### Which share of Ga replaced by Al gives GaAs (zinc blende) the wanted maximum zone-centre vibration frequency

We search for the share of Ga replaced by Al that brings the maximum zone-centre vibration frequency of GaAs (zinc blende) to 351.58 cm⁻¹, allowing 5.00 cm⁻¹, using PBEsol in CP2K. We can run the calculation at 0, 25, 50, 75 and 100 %, but not at any other setting.

A first run at 75 % yields 368.79 cm⁻¹. Too high, but a single run does not tell us the direction. At 50 % the result is 362.98 cm⁻¹.

From the last two runs, a linear estimate gives 1 %. At 0 %, the closest available setting, the result is 242.25 cm⁻¹. The target lies between the results at 0 % and 50 %, so we run at 25 %, which lies between them. It gives 351.00 cm⁻¹. With this, the target is met and the search is complete.